The task is to find the strain along [001] under uniaxial stress at which TaNbN2 (Cm) has a mean nearest-neighbour distance of 2.0775 Å, within 0.0006 Å. I use PBEsol calculations in SIESTA 5.4.2 for it. I can run the calculations at -1.2, 0, +1.2 and +2.4 % and at no other settings.

I start at 0 % and get 2.0842 Å. At this point the result is too high, and stretching a crystal usually moves its atoms apart. That points to −1.2 %, and the run there gives 2.0779 Å. That result is close enough to 2.0775 Å, and the search ends after two runs.